We look for the pressure that brings the lattice parameter c of Lu (hcp) to 5.3940 Å (tolerance 0.0030 Å), calculating with PET-OMAD-S in UPET. Settings available for runs: 0, 0.5, 1 and 1.5 GPa. Intermediate values are not covered.

Starting at 1 GPa, the result is 5.4101 Å.

The value so far is too high. Since pressure usually shortens the lattice parameters, the next setting is 1.5 GPa, which gives 5.3928 Å.

This is within the tolerance, so the search ends.